Among 8 strontium vacancies in crystals that contain oxygen, one with a defect formation energy of 5.135 eV, within 0.200 eV, was searched for by calculating candidates one by one with SevenNet-0 in SevenNet.

For each candidate, the table below lists the outward shift of the neighbours from earlier calculations.

```
candidate,crystal structure,defect,mean outward shift of neighbours (Å)
Sr3TiNb2O9,P-3m1,"Sr vacancy (site 1 of 2), cell of 29 atoms",0.05
Sr3P2O8,R-3m,"Sr vacancy (6-fold site), cell of 51 atoms",0.08
SrSnO3,Imma,"Sr vacancy, cell of 29 atoms",0.25
Sr2ZrRuO6,I4/m,"Sr vacancy, cell of 29 atoms",0.06
SrHfO3,cubic perovskite,"Sr vacancy, cell of 39 atoms",0.15
SrTiO3,cubic perovskite,"Sr vacancy, cell of 39 atoms",0.08
Sr2TiNbO6,Fm-3m,"Sr vacancy, cell of 29 atoms",0.06
Sr2NbRuO6,I4/m,"Sr vacancy, cell of 29 atoms",0.05
```

Earlier results for strontium vacancies in crystals that contain oxygen show that those with a larger outward shift of the neighbours mostly have a higher defect formation energy, and this trend guided the choice of candidates.

For the Sr vacancy in SrSnO3, the first candidate, the calculated defect formation energy is 8.400 eV.

With the value above the target, we turned to the Sr vacancy in Sr3P2O8, whose outward shift of the neighbours is smaller at 0.08 Å, giving 9.311 eV.

For the Sr vacancy in Sr3P2O8, the value departs from the target despite the rule of thumb, showing that the outward shift of the neighbours is not all that matters. We proceeded with the search. Next, the Sr vacancy in Sr3TiNb2O9 was chosen for its smaller outward shift of the neighbours of 0.05 Å, since the previous value was too high. It yields 2.827 eV.

Being too low, the value calls for a larger outward shift of the neighbours. For the Sr vacancy in Sr2ZrRuO6, with 0.06 Å, the result is 5.176 eV.

Accordingly, this is the crystal being sought, found after four runs.